This section searches for the share of Si replaced by Ge that gives NaGaSi2O6 (C2/c) an effective electron mass of 0.404 mₑ, with a tolerance of 0.004 mₑ. All runs use PBEsol, as implemented in VASP 6.6.1. The available settings are limited to 0, 25, 50, 75 and 100 %.

A first calculation at 100 % gives 0.319 mₑ. The first run sat at the limit of the available settings and fell short of the target. The next run, with 75 %, gives 0.348 mₑ. The last two runs, joined by a straight line, point to about 27 %. At 25 %, the nearest available setting, the result is 0.402 mₑ. This run is within the tolerance, and the search concludes after three runs.

Each run described above appears in the table below, in the order in which it was made.

| share replaced (%) | electron mass (mₑ) |
|---|---|
| 100 | 0.319 |
| 75 | 0.348 |
| 25 | 0.402 |